Among 10 crystals of space group C2/m, I wanted one with a band gap of 4.0 eV, to within 0.2 eV. The band gap was calculated with PBEsol in VASP 6.6.1 for one candidate at a time.

For each candidate, the formation energy from earlier calculations is as follows.

| candidate | formation energy (eV/atom) |
|---|---|
| Ga3Ag2Sn | 0.04 |
| Y2Hf2O7 | -3.60 |
| Pt2WTe6 | -0.13 |
| Hf3Co4Ni2Si6 | -0.83 |
| Sc3GaIn2N6 | -0.97 |
| Al2CuRh | -0.45 |
| HfTiSn2O8 | -2.57 |
| TiNbN2 | -1.60 |
| Na2LiRh3O6 | -1.23 |
| Sr2TaInO6 | -2.79 |

Among crystals of space group C2/m, a higher formation energy has mostly gone with a smaller band gap in earlier results, so I let that guide which candidate to try.

1. I started with Y2Hf2O7, which gives 4.3 eV.
2. Above the target, so I went to a higher formation energy. Sr2TaInO6 (-2.79 eV/atom) gives 4.0 eV.

This crystal is the match, and the search is finished after two runs.